The task is to find the strain along [001] under uniaxial stress at which the mean nearest-neighbour distance of Hf2TiNbO8 (P-42m) reaches 1.9810 Å, within 0.0008 Å. This is determined by calculations with PBE in VASP 6.6.1. Only the settings -1.6, -0.8, 0, +0.8 and +1.6 % can be run.

The first run, at 0 %, gives 1.9727 Å. The last value is too low. Because stretching a crystal usually moves its atoms apart, the search moves to +0.8 %. The result there is 1.9767 Å.

The linear estimate is +1.66 %. The next run is therefore at +1.6 %, and it gives 1.9808 Å. This meets the target of 1.9810 Å within the tolerance, and the search stops here.

The table below gives the complete sequence of runs.

```
strain (%)  mean nearest-neighbour distance (Å)
0                                        1.9727
0.8                                      1.9767
1.6                                      1.9808
```